Search over biaxial strain in the (010) plane for the volume per atom of SiGe3O8 (C2)

Target: a volume per atom of 14.95 Å³ for SiGe3O8 (C2), within 0.03 Å³. Setting varied: biaxial strain in the (010) plane. Method: PBE in VASP. The data set covers -2.4, -1.6, -0.8 and 0 % and no other settings.

We start at 0 %. This gives 15.56 Å³. Because stretching a crystal usually gives it more volume, a value that is too high calls for a move to -0.8 %. The run with -0.8 % gives 15.37 Å³. By a straight line through the last two points, the target lies at about -2.57 %. Nearest setting: -2.4 %. Result: 14.97 Å³. This is close enough to 14.95 Å³. The search is complete.

The following table gives every run in order.

<table>
<tr><th>strain (%)</th><th>volume per atom (Å³)</th></tr>
<tr><td>0</td><td>15.56</td></tr>
<tr><td>-0.8</td><td>15.37</td></tr>
<tr><td>-2.4</td><td>14.97</td></tr>
</table>